# Looking among crystals that contain arsenic for one with a given Young's modulus

Which of these 10 crystals that contain arsenic has a Young's modulus of 89.95 GPa, give or take 9.00 GPa? One candidate at a time, PET-OMat-S calculations in UPET answer that. Earlier calculations give the volume per atom of every candidate, listed below.

\begin{tabular}{lrr}
\hline
candidate & structure & volume per atom (Å³) \\
\hline
Ga2In2SbAs2P & Pmm2 & 27.347 \\
Hg3As2 & Pn-3m & 28.359 \\
K2LiAs & Cmcm & 31.116 \\
Al4AsP3 & P6\_3mc & 21.495 \\
In4SbAs2P & Pm & 30.489 \\
Nb3AsP2 & Cc & 16.735 \\
AlBAsN & R3m & 12.680 \\
CsRbFe4As4 & Cmmm & 21.765 \\
GaInBiAs & R3m & 31.549 \\
Al3Ga3As2N4 & Cm & 14.550 \\
\hline
\end{tabular}

The choice is guided by a trend seen in earlier results for crystals that contain arsenic: a larger volume per atom mostly goes with a lower Young's modulus.

Starting with Hg3As2, the result is 5.89 GPa.

The value falls short, so the choice falls on Al4AsP3, which has a smaller volume per atom of 21.495 Å³. It gives 112.77 GPa.

Drawing a straight line through the last two points, the target sits near a volume per atom of 22.961 Å³. The closest remaining candidate is CsRbFe4As4 at 21.765 Å³, which gives 50.45 GPa.

Unfortunately the search came up empty. What I have so far, combined with the rule used to pick candidates, says the wanted volume per atom lies between 21.495 Å³ and 21.765 Å³. None of the untried candidates falls in that range. Closest was Al4AsP3, at 112.77 GPa.